## Finding the right biaxial strain in the (111) plane for a chosen volume per atom in Sc2Ge2O7 (Fd-3m)

We look for the biaxial strain in the (111) plane that gives Sc2Ge2O7 (Fd-3m) a volume per atom of 10.566 Å³, within 0.010 Å³. Each run is a rigid-ion Morse calculation in LAMMPS 22 Jul 2025. Runs were possible at a fixed set of settings only. These were -1.6, -0.8, 0, +0.8 and +1.6 %.

We start at 0 %. The result is 10.408 Å³.

The search tries +0.8 % next and gets 10.486 Å³. The reason for this choice is simple. The value was too low, and stretching a crystal usually gives it more volume.

Draw a straight line through the last two points. It reaches the target near +1.62 %. At +1.6 %, the nearest option, the result is 10.565 Å³.

The target is reached, and the search ends after three runs.